## Looking through crystals that contain gallium for the target band gap

We go through 11 crystals that contain gallium one at a time, computing the band gap with rSCAN in GPAW 26.7.0, until one lands within 0.1 eV of 0.7 eV. Before these calculations, another method, r2SCAN, relaxes the crystal structures.

We already have the mean atomic mass of each candidate, listed here:

| candidate | structure | mean atomic mass (u) |
|---|---|---|
| ScGaO3 | R3c | 32.54 |
| AlGa3Bi3P | Pmm2 | 111.76 |
| GaIn2AsP2 | P3m1 | 72.71 |
| Ga4SbAs3 | Pmm2 | 78.18 |
| ScAlGaIn3N6 | Cm | 47.51 |
| Ga4Sb2AsP | Cm | 78.54 |
| AlGa3Sb2P2 | Cm | 67.70 |
| Al2GaInP4 | Pm | 45.30 |
| AlGa3As3P | Cm | 61.49 |
| Al2Ga2SbAs3 | Pmm2 | 67.49 |
| Al2GaAs3 | P3m1 | 58.08 |

Among crystals that contain gallium, a higher mean atomic mass mostly goes with a smaller band gap, according to earlier results. The search uses this to pick candidates. First candidate: ScAlGaIn3N6. Its band gap comes out at 1.4 eV. We need a lower value and turn to AlGa3As3P, with a higher mean atomic mass of 61.49 u. It returns 1.4 eV. The result lies above the target. Next is GaIn2AsP2, whose mean atomic mass is higher (72.71 u), and it yields 0.4 eV. From the last two results, a straight line places the target at a mean atomic mass of about 69.34 u. AlGa3Sb2P2, with 67.70 u, lies closest and yields 0.4 eV. Since the value is too low, we try Al2Ga2SbAs3, which has a lower mean atomic mass (67.49 u). Result: 0.8 eV. This is the crystal we want, and the search ends.